The aim is to find the share of Pb replaced by Ba at which the mean nearest-neighbour distance of PbO (Pbcm) reaches 2.2721 Å, within 0.0100 Å. This is determined by a series of r2SCAN+D3(BJ) calculations in VASP. Within this study, a crystal can be evaluated at 0, 25, 50, 75 and 100 % only.

The initial setting is 75 %. This gives 2.5117 Å.

The result lies above the target. To establish which way to proceed, the calculation is repeated at 50 %, with the result 2.4103 Å.

The last two results, joined by a straight line, point to about 16 %. Calculation at the nearest available setting, 25 %, returns 2.2672 Å.

The target of 2.2721 Å is thereby met within the tolerance, and the search stops here.